**Searching crystals that contain sulfur for a target minimum direct gap**

Among 11 crystals that contain sulfur, we look for a minimum direct gap of 1.004 eV, within 0.060 eV. One candidate at a time, HSE06 calculations in VASP 6.6.1 give the minimum direct gap. A relaxation with r2SCAN+rVV10 provides the crystal structures for these calculations.

The following table gives the mean atomic mass, known in advance, for each candidate.

```
candidate           mean atomic mass (u)
AlS (R-3m)                          29.5
Mo4Te6SeS (P3m1)                   105.0
PtSn3SeS7 (P3m1)                    71.2
ZnSn4S5 (I4/mmm)                    70.1
TiSn2Se4S2 (P-3m1)                  73.9
Pb4Bi2Te2S5 (R-3m)                 127.9
W2Te2SeS (P3m1)                    122.3
GeSb2S4 (R3m)                       63.5
Ge8Te3Se4S (Pm)                     82.0
ZrSn2Se3S3 (Cm)                     73.5
PbS2 (P6_3mc)                       90.4
```

We choose candidates using a trend from earlier results for crystals that contain sulfur: where the mean atomic mass is higher, the minimum direct gap is mostly smaller.

The first candidate is AlS, and its minimum direct gap comes out as 3.317 eV. This is too high, so we move to a crystal with a higher mean atomic mass: Mo4Te6SeS, with 105.0 u. It gives 0.615 eV. Fitting a straight line to the last two results gives about 94.1 u for the mean atomic mass. The closest candidate left is PbS2 (90.4 u), which yields 0.999 eV. That makes this crystal the one we want, and we stop here.